Finding the biaxial strain in the (0001) plane at which Si4Ge5Sn (R3m) has the desired mean nearest-neighbour distance

This search concerns Si4Ge5Sn (R3m): which biaxial strain in the (0001) plane brings its mean nearest-neighbour distance to 2.4321 Å, within 0.0004 Å? Each run is a calculation with MACE-MPA-0 in MACE. Only the settings -2.25, -1.5, -0.75 and 0 % are available for runs.

The initial run at 0 % gives a value of 2.4331 Å.

The value obtained is too high. Physically, stretching a crystal usually moves its atoms apart. The search accordingly proceeds to -0.75 %, with a result of 2.4322 Å. This value meets the tolerance, and no further runs are needed.